At which biaxial strain in the (0001) plane does the minimum direct gap of Ga7InSe7S (P3m1) come to 1.11 eV, give or take 0.03 eV? We answer this with r2SCAN+D3(BJ) runs in GPAW. The available settings are limited to 0, +1, +2 and +3 %, and the answer must be sought among these.

At 0 % the first run comes out at 1.36 eV. Since the first run already used an extreme setting and its value was too high, the search can only move one way. +2 % is next and gives 0.91 eV. Drawing a straight line through the last two points puts the target near +1.1 %. So next is +1 %: 1.13 eV. That is within the tolerance, so the search stops here after three runs.